I looked for the biaxial strain in its plane at which HfBrN (single layer) has an ionisation energy of 6.146 eV, within 0.010 eV. The runs used PBEsol in GPAW. The calculations can only be done at 0, +1, +2 and +3 %, so those are the values to pick from.

The first run, at 0 %, gave 6.073 eV. Since the first setting sits at the edge of the range and fell short, only one direction is open. I ran +2 % next. The result is 6.224 eV. From the last two runs, a linear estimate gives roughly +1.0 %. So I ran +1 %, the nearest setting. That gave 6.146 eV. This lies within the tolerance of the target. The search took three runs.